Calculations with Stillinger-Weber in LAMMPS are carried out at several values of the pressure until the density of ZnS (zinc blende) lies within 0.01 g/cm³ of 4.31 g/cm³. Results can be obtained at 0, 2, 4 and 6 GPa and at no other setting.

The search begins at 2 GPa, which gives 4.19 g/cm³.

The value so far is too low. Since pressure raises the density, the next setting is 6 GPa, which gives 4.31 g/cm³.

That result lies within the tolerance, and the search is complete.